Calculations with WC in SIESTA 5.4.2 are used to find a suitable share of Cu replaced by Ag for AlNiCu3 (Cm). The target is a lattice parameter c of 10.79 Å. The tolerance is 0.05 Å. Calculations are restricted to the settings 0, 33.3, 50, 83.3 and 100 %.

The first run is at 33.3 %. It gives 10.62 Å. The target is higher than this result. A second point is needed to find the direction. At 0 %, the value is 10.32 Å.

Fitting a straight line to the last two runs gives an estimate of 52 %. The run is made at 50 %, the nearest available setting. The result is 10.81 Å. The result is close enough to the target. The search finishes after three runs.